# Matching a required minimum direct gap within a set of crystals with the zinc-blende structure

Calculations with WC in Elk 10.4.9 are used to find which of 9 crystals with the zinc-blende structure has a minimum direct gap of 0.445 eV, within 0.100 eV. They are made for one candidate at a time. The geometry of each crystal comes from an earlier relaxation with r2SCAN, which is a different method from the one used here. What we know in advance is the mean atomic mass of each candidate, shown in the table below.

```json
[
  {"candidate": "SiC", "mean atomic mass (u)": 20.0},
  {"candidate": "BSb", "mean atomic mass (u)": 66.3},
  {"candidate": "ZnSe", "mean atomic mass (u)": 72.2},
  {"candidate": "GaP", "mean atomic mass (u)": 50.3},
  {"candidate": "BP", "mean atomic mass (u)": 20.9},
  {"candidate": "SnC", "mean atomic mass (u)": 65.4},
  {"candidate": "MgS", "mean atomic mass (u)": 28.2},
  {"candidate": "InP", "mean atomic mass (u)": 72.9},
  {"candidate": "AlAs", "mean atomic mass (u)": 51.0}
]
```

The choice is guided by what earlier results show for crystals with the zinc-blende structure: a higher mean atomic mass usually comes with a smaller minimum direct gap.

For BP, the first candidate, the calculation gives a minimum direct gap of 3.396 eV. Since the value is too high, the next candidate is BSb, with a higher mean atomic mass of 66.3 u. Its result is 2.503 eV. To bring the value down, we move to a higher mean atomic mass and take InP, at 72.9 u. The calculation gives 0.455 eV. The result meets the target of 0.445 eV within the tolerance, and this crystal is the one sought.